Finding the share of N replaced by C that sets the formation energy of Zr7HfN8 (C2/m)

For Zr7HfN8 (C2/m), the share of N replaced by C is changed until the formation energy is -1.95 eV/atom, within 0.04 eV/atom. All runs are done with r2SCAN in GPAW 26.7.0. Only the values 0, 37.5, 62.5, 75 and 100 % can be sampled in the calculations.

The starting point is 62.5 %. It gives -1.46 eV/atom.
The value is too high. A second run, at 100 %, is needed to see which way to go. It gives -1.08 eV/atom.
A linear estimate from the last two runs puts the target near 14 %. The closest setting is 0 %. It gives -1.95 eV/atom.
The value is within the tolerance. No further runs are needed. The search took three runs.